## Determination of the strain along [100] under uniaxial stress that gives B2PN (Amm2) a specified density

The question considered here is the strain along [100] under uniaxial stress at which B2PN (Amm2) attains a density of 2.706 g/cm³, with a tolerance of 0.004 g/cm³. Calculations with LDA, carried out in VASP 6.6.1, are used to answer it. Calculations are available only at -4.5, -3, -1.5 and 0 %.

A first calculation at 0 % yields 2.678 g/cm³.

Because stretching a crystal usually lowers its density, a value that is too low points to -1.5 % as the next setting. This run gives 2.705 g/cm³. The value is thus close enough to the target of 2.706 g/cm³, and the search concludes.